Locating the strain along [11-20] under uniaxial stress at which WS2 (R3m) reached the desired uniaxial stress

Calculations with GFN1-xTB in tblite were made to find at which strain along [11-20] under uniaxial stress the uniaxial stress of WS2 (R3m) would come to 1.321 GPa, with a tolerance of 0.300 GPa. Calculations could be performed at -1.6, -0.8, +0.8 and +1.6 %, and at these settings alone.

Starting at −1.6 %, the calculation gave −3.369 GPa. So far the result had been too low. It is known that more stretching needs more tensile stress. The search therefore moved to −0.8 %, and this gave −1.612 GPa. A straight line through the two most recent runs met the target at roughly +0.54 %. Since +0.8 % was the nearest available setting, it was taken next. It gave 1.521 GPa. This was within the tolerance: +0.8 % gave 1.521 GPa, and the target of 1.321 GPa was reached after three runs.